Which share of In replaced by Al gives In2O3 (R-3c) a formation energy of -2.187 eV/atom, to within 0.080 eV/atom? Calculations with LDA in CP2K 2026.2 are used to find out. Consider only 0, 25, 50, 75 and 100 %, since runs at any other setting are not possible here.

At 75 %, the calculation yields -2.941 eV/atom. Too low. To learn which way to move, a second run follows at 25 %, giving -2.160 eV/atom. The value is accepted. In total, two runs were made.